The question was which of 8 crystals of space group P3m1 that contain carbon came to an elastic constant C44 of 106.4 GPa, within 2.0 GPa. Candidates were calculated one after the other with PET-OMAD-S+D3(BJ) in UPET.

For each candidate the mean nearest-neighbour distance had been calculated before. The table gives these values.

| candidate | mean nearest-neighbour distance (Å) |
|---|---|
| Si5SnC6 | 1.890 |
| SiSnC2 | 1.964 |
| TiSi3C4 | 1.888 |
| Si2SnC3 | 1.909 |
| Si5PbC6 | 1.896 |
| Si4SnC5 | 1.896 |
| Hf2Si3C5 | 1.942 |
| Si5GeC6 | 1.882 |

Earlier results for crystals of space group P3m1 that contain carbon showed that those with a larger mean nearest-neighbour distance mostly had a lower elastic constant C44. This guided the choice of candidates. The first crystal calculated was Hf2Si3C5, with a result of 8.5 GPa. Since the value was too low, the next candidate needed a smaller mean nearest-neighbour distance. Si5GeC6, at 1.882 Å, was run and gave 146.5 GPa. The last result was above the target. Next was Si2SnC3, chosen for its larger mean nearest-neighbour distance of 1.909 Å, and it gave 107.6 GPa. The value fell within the tolerance, so the search ended with this crystal.